Search over biaxial strain in the (0001) plane for a set mean nearest-neighbour distance of Ti3NiS6 (R-3)

The question is which biaxial strain in the (0001) plane brings the mean nearest-neighbour distance of Ti3NiS6 (R-3) to 2.3430 Å, within 0.0010 Å. Calculations with PBEsol in VASP answer it. The available settings are -0.8, 0, +0.8 and +1.6 %. No others can be run.

At 0 %, the first result is 2.3494 Å. So far the result is too high. Since stretching a crystal usually moves its atoms apart, the next setting is -0.8 %. It gave 2.3424 Å. This is within the tolerance. The search ends. For an exact 2.3430 Å, interpolation between runs suggests about -0.731 %.